The question: which of 10 crystals that contain sodium has a maximum zone-centre phonon frequency without LO shift of 487 cm⁻¹, within 30 cm⁻¹? We calculate the maximum zone-centre phonon frequency without LO shift with PBEsol in GPAW 26.7.0, one candidate at a time. For reference, these are the volumes per atom of the candidates from earlier calculations.

| candidate | volume per atom (Å³) |
|---|---|
| NaTlGeF6 (F-43m) | 15.8 |
| NaInSe2 (R-3m) | 23.7 |
| NaInS2 (R-3m) | 20.7 |
| Na2ZnSnO4 (C2/m) | 11.4 |
| K3Na2Cl5 (Immm) | 26.8 |
| NaCrSe2 (R-3m) | 20.2 |
| Na2CdSnTe4 (I-42m) | 29.8 |
| NaNO2 (Imm2) | 13.3 |
| KNa2P (Heusler) | 23.0 |
| Na2AlBC2 (P-6m2) | 12.5 |

Earlier results for crystals that contain sodium show that those with a larger volume per atom mostly have a lower maximum zone-centre phonon frequency without LO shift. We use this to guide the choice. First up is Na2CdSnTe4, with a maximum zone-centre phonon frequency without LO shift of 190 cm⁻¹. Since the result is below the target, we pick NaInSe2, with a smaller volume per atom of 23.7 Å³. Result: 201 cm⁻¹. That is too low, so next we take a crystal with a smaller volume per atom: NaCrSe2, whose volume per atom is 20.2 Å³. It gives 265 cm⁻¹. Too low, so we move to a smaller volume per atom and try NaNO2 (13.3 Å³), which gives 1345 cm⁻¹. That is too high, so next we take a crystal with a larger volume per atom: NaTlGeF6, whose volume per atom is 15.8 Å³. It gives 609 cm⁻¹. Let's close this search. Our rule and the runs so far tell us the right crystal should sit between 15.8 Å³ and 20.2 Å³ in volume per atom. There is no remaining candidate in that interval. Of everything we computed, NaTlGeF6 came closest, with 609 cm⁻¹.